Protocol: finding a chosen maximum zone-centre phonon frequency without LO shift within a set of crystals that contain gold

Which of 12 crystals that contain gold has a maximum zone-centre phonon frequency without LO shift of 272.59 cm⁻¹, within 6.00 cm⁻¹? The maximum zone-centre phonon frequency without LO shift is calculated for one candidate at a time with PET-OMat-S in UPET 0.3.1. The mean nearest-neighbour distance of each candidate is known from earlier calculations and is listed in the table below.

| candidate | mean nearest-neighbour distance (Å) |
|---|---|
| In3Au2Pd (R3m) | 2.76 |
| GaAuRe2 (P4/mmm) | 2.66 |
| Au3BrCl2 (Immm) | 2.65 |
| GaIn3Ag3Au (Amm2) | 2.93 |
| Al2CoAu (Heusler) | 2.63 |
| NaAu2 (P6/mmm) | 2.82 |
| In2Au3Pd2Ge3 (P2/m) | 2.71 |
| LiAuPbN2 (P-4m2) | 2.31 |
| AlAuTe2 (P3m1) | 2.68 |
| NiAu7 (Fm-3m) | 2.89 |
| Au3Pd2Pt2Rh (P2/m) | 2.79 |
| Au5Pd3 (I4/mmm) | 2.86 |

For crystals that contain gold, earlier results suggest that the mean nearest-neighbour distance and the maximum zone-centre phonon frequency without LO shift mostly move in opposite directions. Candidates with a larger mean nearest-neighbour distance are therefore expected to have a lower maximum zone-centre phonon frequency without LO shift.

Candidate 1 is GaIn3Ag3Au, giving 153.92 cm⁻¹. The value is too low. We move to a smaller mean nearest-neighbour distance and take In2Au3Pd2Ge3 (2.71 Å), which gives 195.92 cm⁻¹. A linear estimate from the last two results places the target near a mean nearest-neighbour distance of 2.31 Å. The closest remaining candidate is LiAuPbN2, with 2.31 Å, which yields 412.25 cm⁻¹. From the last two points, a straight line suggests a mean nearest-neighbour distance of about 2.57 Å. Among those left, Al2CoAu is closest at 2.63 Å. Its result is 276.44 cm⁻¹. This value satisfies the tolerance, and the search among the crystals stops with this one.